Finding the strain along [1-100] under uniaxial stress that gives GaIn2Sb2As (P3m1) a chosen volume per atom

Here we search for the strain along [1-100] under uniaxial stress that brings the volume per atom of GaIn2Sb2As (P3m1) to 32.19 Å³, to within 0.02 Å³. Each trial is a calculation with PBE in the unnamed code. Only -1, 0, +1 and +2 % are available as settings for the runs, and any answer must be chosen from among them.

The first run is made at +2 % and gives a value of 32.35 Å³.

With a value that is too high, we can use what physics tells us to pick the next setting. In this case stretching a crystal usually gives it more volume, which points toward +1 %, and that setting gives 32.19 Å³.

That result is close enough to the target, 32.19 Å³, and the search ends after two runs.